Using VASP 6.6.1 and PBE, we look for the pressure at which the calculated lattice parameter c of ScAlGa2N4 (P3m1) equals 10.253 Å, allowing a deviation of 0.010 Å. You are limited to the settings 0, 4, 8 and 16 GPa, and no runs can be made at values in between.

We begin with a run at 0 GPa, which gives 10.558 Å. Our current result is too high, and we know that pressure usually shortens the lattice parameters. This tells us which side of the range to search, and the next run, with 8 GPa, gives 10.396 Å.

A linear estimate from the last two runs puts the target at roughly 15.1 GPa. The nearest setting available is 16 GPa, which gives 10.259 Å. That is close enough to the target of 10.253 Å, and the search stops after three runs.